### Finding the biaxial strain in the (110) plane that gives NbAlPb2O6 (P4/mmm) a chosen mean nearest-neighbour distance

The aim is to find the biaxial strain in the (110) plane at which NbAlPb2O6 (P4/mmm) has a mean nearest-neighbour distance of 2.1452 Å, within 0.0020 Å. The runs use MACE-MPA-0 in MACE 0.3.16. The possible settings are 0, +1.2, +2.4 and +3.6 %. Values between them were not calculated.

The first run is made at 0 %. The result is 2.1176 Å. So far the value was too low. The search moved to +1.2 % because stretching a crystal usually moves its atoms apart. This run gave 2.1313 Å. By a linear estimate, the target lies at about +2.4 %. The run is made at +2.4 %, the nearest possible setting. It yields 2.1455 Å. The result lies within the tolerance. No further runs were needed.